**Which biaxial strain in the (001) plane gives CrWN2 (Pmm2) the Fermi velocity I wanted**

Here the goal is a Fermi velocity of 3.36 ×10⁵ m/s for CrWN2 (Pmm2), to within 0.01 ×10⁵ m/s, by adjusting the biaxial strain in the (001) plane. I did the calculations with r2SCAN+rVV10 in VASP. For the structures I used r2SCAN relaxations done in advance, with a different method from the one used here. The only settings I can do runs at are -1.6, -0.8, 0, +0.8 and +1.6 %.

First I tried 0 %. That gives 3.29 ×10⁵ m/s.

That is too low, and one run doesn't tell me which way to go, so I made a second run at -1.6 %. It gives 3.36 ×10⁵ m/s. So -1.6 % does it, with 3.36 ×10⁵ m/s, close enough to 3.36 ×10⁵ m/s. It took two runs.